Screening crystals that contain cadmium for a given effective electron mass

We searched 14 crystals that contain cadmium for one with an effective electron mass of 0.07 mₑ, to within 0.01 mₑ. Candidates were calculated one after the other with PBE in GPAW. The crystal structures used here had been relaxed beforehand with PBEsol.

Below, the candidates are listed together with their band gap from earlier calculations.

| candidate | band gap (eV) |
|---|---|
| Cs2CdPbCl6 (P4/mmm) | 1.1 |
| MgCdGeSnO6 (R3) | 2.0 |
| ZnCdMo2O8 (P2) | 2.2 |
| AlCd2AgS4 (Pmn2_1) | 1.5 |
| Li4Cd2SiGeO8 (Pm) | 2.8 |
| Mg3Zn6Cd3Se11S (P31m) | 1.0 |
| MgCdH3F (Amm2) | 2.0 |
| MgZn2CdS4 (Pm) | 2.0 |
| CdF2 (fluorite) | 3.1 |
| MgZn4CdO6 (P3m1) | 0.4 |
| Cd3SeS2 (P31m) | 0.9 |
| Cd3TeSeS (Cc) | 0.6 |
| Cd2GeSnO6 (R3) | 0.9 |
| Cd2TeS (P-4m2) | 0.6 |

Among crystals that contain cadmium, a larger band gap mostly goes with a larger effective electron mass, according to earlier results. This guides which candidate to try next.

We started with Cd3SeS2, which gives 0.11 mₑ. This is above the target, so we turned to Cd3TeSeS, whose band gap of 0.6 eV is smaller. Its result is 0.07 mₑ. This crystal is the one we were looking for, and the search ends here.